Problem: for Ti (P6/mmm), which pressure brings the density to 4.952 g/cm³ within 0.020 g/cm³? Each trial is a PET-OMat-S calculation in UPET. We may compute the crystal at 0, 4, 8 and 12 GPa and at no other setting.

Start at 0 GPa: the result is 4.636 g/cm³. Because pressure raises the density, a result that is too low calls for 4 GPa next. It gives 4.816 g/cm³. A linear estimate gives about 7.0 GPa. The nearest setting that can be run is 8 GPa. It gives 4.961 g/cm³. This matches 4.952 g/cm³ within the tolerance, which ends the search.